# Screening crystals that contain selenium by phonon-limited hole mobility at 300 K

This entry searches 14 crystals that contain selenium for one with a phonon-limited hole mobility at 300 K of 19 cm²/(V s), allowing 3 cm²/(V s). I calculate candidates in turn with r2SCAN, using VASP 6.6.1. The mobility also draws on other calculations: HSE06 bands from VASP, and GGA electron–phonon couplings from Quantum ESPRESSO. Earlier calculations provide the effective hole mass for all candidates, listed here.

```
candidate          hole mass (mₑ)
MgSe (rock salt)            0.403
Ca3SeS2 (P-3m1)             0.535
Zn2BeSeS2 (I-4m2)           0.410
CdSe (wurtzite)             0.279
Al2Se2S (Cm)                0.859
AlCdSbSe (R3m)              0.209
Cd2TeSe (P-4m2)             0.212
Al2SeS2 (Imm2)              0.817
MgZnSe2 (R3m)               0.378
MgCdSeS (Pmm2)              0.473
Mg2TeSe (R-3m)              0.346
MgZn2SeS2 (I-4m2)           0.478
SrAg2Se2 (P-3m1)            0.303
Zn2BeSeS2 (P3m1)            0.395
```

Among crystals that contain selenium, the effective hole mass and the phonon-limited hole mobility at 300 K have mostly moved in opposite directions in earlier results: where the effective hole mass is larger, the phonon-limited hole mobility at 300 K is usually lower. The search uses this as a guide. I start with SrAg2Se2, which gives 37 cm²/(V s). That is too high, so the next candidate should have a larger effective hole mass: Mg2TeSe, with 0.346 mₑ. It gives 61 cm²/(V s). The result for Mg2TeSe goes against the guide, so effective hole mass cannot be the only factor. The search continues from here. Since the value is too high, a larger effective hole mass is needed. MgCdSeS has 0.473 mₑ and gives 31 cm²/(V s). A straight line through the last two results puts the target at an effective hole mass of about 0.524 mₑ. Of those left, Ca3SeS2 comes nearest (0.535 mₑ). It gives 29 cm²/(V s). A linear estimate from the last two results gives an effective hole mass of about 0.845 mₑ. The closest remaining candidate is Al2Se2S (0.859 mₑ). Its result is 20 cm²/(V s). This is the crystal that was looked for, so the search ends here.